MgAu (CsCl type): the volume per atom that gives a chosen pressure

At which volume per atom does the pressure of MgAu (CsCl type) reach -2.9 GPa, within 0.4 GPa? Calculations with LDA in the unnamed plane-wave code answer this. Calculations can be done at 16.358, 16.961, 17.307, 17.48 and 17.999 Å³ and at no other setting.

The first value, obtained at 16.358 Å³, is 2.2 GPa. It is known that a smaller volume means a higher pressure. With the current value too high, the search continues at 17.307 Å³, which yields -3.1 GPa. The result lies close enough to -2.9 GPa, so the search stops after two runs.